**Searching crystals that contain magnesium for the desired effective hole mass**

The aim here is to find which of 13 crystals that contain magnesium has an effective hole mass of 0.503 mₑ within 0.050 mₑ, calculating the effective hole mass with r2SCAN in the unnamed code for one candidate at a time.

The table below lists the minimum direct gap of each candidate, as known from earlier calculations.

| candidate | structure | minimum direct gap (eV) |
|---|---|---|
| CaMgBiF | P4/nmm | 1.2 |
| Mg2CdHgTe4 | P3m1 | 1.0 |
| MgAs2O6 | C2/m | 3.5 |
| Mg2TaSb3O12 | Cmm2 | 2.7 |
| Mg5Hg2Te6Se | Imm2 | 1.7 |
| MgCd3Se2S2 | Cmm2 | 1.7 |
| MgZn3Pb2Se6 | P31m | 1.0 |
| Mg2ZnCdS4 | Pm | 2.8 |
| MgSnAsP | I2_12_12_1 | 1.4 |
| Mg2SeS | R3m | 3.5 |
| Mg2GeSnS6 | R3 | 1.7 |
| Mg6Se5S | R3 | 3.4 |
| Ca3LiMgB3N6 | R-3m | 3.2 |

For crystals that contain magnesium, previous results indicate that the effective hole mass is mostly larger when the minimum direct gap is larger, and the search made use of this.

1. The first candidate is Mg2ZnCdS4, whose effective hole mass comes out as 0.612 mₑ.
2. To bring the value down, the search moves to a smaller minimum direct gap and takes Mg2TaSb3O12 (2.7 eV), which gives 1.609 mₑ.
3. That Mg2TaSb3O12 moves the result away from the target shows that the minimum direct gap is not the only factor at work, and the search carries on. Being too high, the result leads to CaMgBiF, a candidate with a smaller minimum direct gap of 1.2 eV. Its calculation gives 0.384 mₑ.
4. Drawing a straight line through the last two points gives a minimum direct gap of roughly 1.3 eV for the target, and the nearest remaining candidate, MgSnAsP (1.4 eV), yields 0.269 mₑ.
5. With MgSnAsP, the value moves away from the target rather than toward it, so the minimum direct gap cannot be the whole story. The search therefore continues. As the result falls short of the target, Mg5Hg2Te6Se, with a larger minimum direct gap of 1.7 eV, is calculated next and gives 0.493 mₑ.

This is the crystal the search was looking for, so no further candidates were examined.